We search for the share of In replaced by Ga that sets the density of InP (rock salt) to 5.100 g/cm³ within 0.040 g/cm³. Each run uses PBEsol in the unnamed plane-wave code. Calculations are available only at 0, 25, 50, 75 and 100 %.

We start at 75 %. This gives 5.299 g/cm³. The first value is too high. To learn which way to move, we run at 100 %. This gives 5.085 g/cm³. With this result inside the tolerance, the search stops.